# Searching over pressure for a target volume per atom in Si3Sn2Pb2C3 (R3m)

For Si3Sn2Pb2C3 (R3m) I wanted the pressure at which the volume per atom reaches 17.7 Å³, within 0.1 Å³. I searched for it with LDA calculations in the unnamed code. Runs can be done at 0, 4, 8, 12 and 16 GPa and at no other setting.

I began with a run at 8 GPa and got 16.3 Å³. The current value is too low. Pressure lowers the volume per atom, so I chose 0 GPa as the next setting. It gave 17.7 Å³. Since this lies within the tolerance, no further runs were needed. The search took two runs in total.